The question is which of 10 films that contain indium has an electron affinity of 3.78 eV. A tolerance of 0.06 eV is allowed. Each candidate is calculated one at a time with WC in GPAW. The crystal structures were relaxed beforehand with PBEsol. The band gap of every candidate is known from earlier calculations. It is shown below.

| candidate | crystal structure | film | band gap (eV) |
|---|---|---|---|
| In2AsN(11-20) | R3m | 5.8 Å | 0.3 |
| GaIn2As2P(010) | Cm | 8.3 Å | 1.2 |
| ScAlInN3(010) | Imm2 | 8.9 Å | 1.6 |
| InTlS2(11-20) | R-3m | 5.8 Å | 0.8 |
| InSb(110) | zinc blende | 6.9 Å | 0.2 |
| GaInSb2(11-20) | P3m1 | 6.7 Å | 0.5 |
| InCu3O2(0001) | R-3m | 6.5 Å | 1.0 |
| AlIn3P4(11-20) | P3m1 | 10.2 Å | 1.5 |
| YGa2InN4(010) | – | 12 Å, Y at the surface | 0.8 |
| Al2GaIn2P5(010) | Cm | 7.9 Å | 1.4 |

Among films that contain indium, a larger band gap mostly goes with a smaller electron affinity. Earlier results show this. We use it to pick the next candidate. We start with GaInSb2(11-20). The result is 4.31 eV. This is too high. So a crystal with a larger band gap comes next. That is InTlS2(11-20), with a band gap of 0.8 eV. It gives 3.95 eV. The value is too high. We choose InCu3O2(0001), whose band gap is larger, at 1.0 eV. It returns 3.74 eV. That is the crystal we wanted. The search took three runs.